Among 11 crystals that contain silver, we look for a maximum zone-centre phonon frequency without LO shift of 520 cm⁻¹, allowing a tolerance of 20 cm⁻¹. The maximum zone-centre phonon frequency without LO shift is computed with r2SCAN+D3(BJ) in the unnamed code, one candidate at a time.

The table below lists the mean nearest-neighbour distance of the candidates, as obtained in earlier calculations.

| candidate | mean nearest-neighbour distance (Å) |
|---|---|
| AgGaS2 (I-42d) | 2.34 |
| AlAgO2 (P6_3/mmc) | 1.96 |
| ZnAg2SiS4 (Pmn2_1) | 2.24 |
| Ca3Ag3Bi2P (P-6) | 2.84 |
| Ag2C2SN2O (Pm) | 1.48 |
| TaAgO3 (cubic perovskite) | 2.14 |
| AlAgSe2 (P3m1) | 2.53 |
| AlAgS2 (P3m1) | 2.40 |
| BaNaAgSnSe4 (C2) | 2.70 |
| Ag5PS4I2 (Amm2) | 2.38 |
| AlAgO2 (P3m1) | 1.97 |

In crystals that contain silver, as earlier results show, those with a larger mean nearest-neighbour distance mostly have a lower maximum zone-centre phonon frequency without LO shift. The search is directed accordingly.

For Ca3Ag3Bi2P, the first candidate, the maximum zone-centre phonon frequency without LO shift comes out as 245 cm⁻¹.

The value falls short of the target, so we turn to a smaller mean nearest-neighbour distance and calculate BaNaAgSnSe4 (2.70 Å), which yields 239 cm⁻¹.

With BaNaAgSnSe4, the value moves away from the target rather than toward it, showing that the mean nearest-neighbour distance is not the only factor. The search goes on. Since the result is too low, the next candidate should have a smaller mean nearest-neighbour distance. We choose AlAgSe2, with 2.53 Å, and obtain 369 cm⁻¹.

A linear estimate from the last two results places the target near a mean nearest-neighbour distance of 2.33 Å. The closest remaining candidate is AgGaS2 (2.34 Å), which yields 368 cm⁻¹.

The calculation for AgGaS2 does not follow the rule of thumb, since the result moves away from the target. Other factors besides the mean nearest-neighbour distance matter, so we continue. With the result below the target, we continue with ZnAg2SiS4, whose mean nearest-neighbour distance is smaller at 2.24 Å. It gives 536 cm⁻¹.

This crystal is therefore the one that was sought, and the search ends after five runs.